For SiH5CBrN2Cl2 (Pmm2), the pressure is varied until the density lies within 0.009 g/cm³ of 2.249 g/cm³. The density at each setting is calculated with rev-vdW-DF2 in VASP. Runs are available only at 0, 0.5, 1, 1.5 and 2 GPa.

The search starts at 0 GPa, where the value is 2.071 g/cm³. The current value is too low, and pressure raises the density. This points to 1 GPa as the next setting. It gives 2.166 g/cm³. From the last two runs, a straight line places the target at roughly 1.87 GPa, so the nearest available setting, 2 GPa, is run next and gives 2.244 g/cm³. The value falls inside the tolerance, and the search ends here.